### Screening films with (100) faces that contain oxygen for a chosen net spin moment per atom

The question is which of 15 films with (100) faces that contain oxygen has a net spin moment per atom of 0.083 μB within 0.020 μB. To answer it, we calculate the net spin moment per atom with PBE in VASP, taking the candidates one by one.

Before starting, we list the density of states near the Fermi level of each candidate, which is known from earlier calculations.

| candidate | crystal structure | film | DOS within 0.2 eV of the Fermi level (states/eV per atom) |
|---|---|---|---|
| TaVO4(100) | Cmmm | 6.6 Å | 0.288 |
| V3Mn3S2O10(100) | – | 10 Å, S at the surface | 0.270 |
| GaCoAgO3(100) | Pmn2_1 | 4.0 Å | 0.369 |
| V2SO3(100) | – | 9 Å, S at the surface | 0.380 |
| VWO4(100) | Cmmm | 13.3 Å | 0.389 |
| VMnO4(100) | Cmmm | 6.4 Å | 0.284 |
| Ru3W3S2O10(100) | – | 10 Å, S at the surface | 0.348 |
| Ti3Nb3S2O10(100) | – | 10 Å, S at the surface | 0.454 |
| TiTaO4(100) | I-4m2 | 3.9 Å | 0.473 |
| MnO2(100) | rutile | 11.1 Å | 0.243 |
| PtRuO4(100) | Cmmm | 6.4 Å | 0.606 |
| TiNbO4(100) | P-42_1m | 4.8 Å | 0.521 |
| LiNiO2(100) | C2/m | 7.2 Å | 0.360 |
| VTeO(100) | Cmmm | 12.8 Å | 0.590 |
| CrO2(100) | P4_2/mnm | 4.4 Å | 0.328 |

For films with (100) faces that contain oxygen, earlier results suggest that the density of states near the Fermi level and the net spin moment per atom tend to move in opposite directions: a higher density of states near the Fermi level mostly comes with a smaller net spin moment per atom. This helps us choose among the candidates.

1. For the first candidate, Ru3W3S2O10(100), the net spin moment per atom comes to 0.124 μB.
2. Since the result is too high, GaCoAgO3(100) comes next. Its density of states near the Fermi level of 0.369 states/eV per atom is higher. The calculation gives 0.516 μB.
3. The rule of thumb fails for GaCoAgO3(100), whose result lies further from the target, and this reminds us that the density of states near the Fermi level is not the only influence. We carry on with the search. As the last result is too high, we pick TiNbO4(100), whose density of states near the Fermi level of 0.521 states/eV per atom is higher, and find 0.098 μB.

That falls within the tolerance, so the search ends here with this crystal after three runs.